The aim is to find the biaxial strain in the (001) plane at which the minimum direct gap of AlAs (zinc blende) reaches 1.939 eV, within 0.007 eV. Calculations with PBEsol in Elk 10.4.9 answer this. Calculations could be carried out at -3, -2, -1 and 0 % and at no other settings.

We begin at -3 %. The result is 1.989 eV.

Since the first setting lies at one end of the range, a result that is too high leaves only one side open. The search moves to -1 %. This run gives 1.922 eV.

The runs at -3 % and -1 % lie on opposite sides of the target. The next setting, -2 %, lies between them. It yields 1.958 eV.

Between -2 % and -1 % there is no further setting to try. The target of 1.939 eV falls between their results, yet neither is close enough. Of the two, -1 % comes closest with 1.922 eV. A straight line through both results crosses the target at roughly -1.5 %.